The aim is to find the strain along [001] under uniaxial stress that gives Pd2RhIr (C2/m) a density of 14.47 g/cm³, to within 0.01 g/cm³. We run calculations with MACE-MPA-0 in MACE to find it. The runs are limited to -3, -2, -1 and 0 %.

The first result, at −1 %, is 14.42 g/cm³.

The value so far is too low. We know that stretching a crystal usually lowers its density. So the next run used −3 %. It gave 14.52 g/cm³.

The last two runs give a linear estimate of about −2.0 %. The nearest available setting is −2 %. It gives 14.47 g/cm³.

So the target of 14.47 g/cm³ is met within the tolerance. It took three runs.

The next table shows every run in the order it was done.

| strain (%) | density (g/cm³) |
|---|---|
| −1 | 14.42 |
| −3 | 14.52 |
| −2 | 14.47 |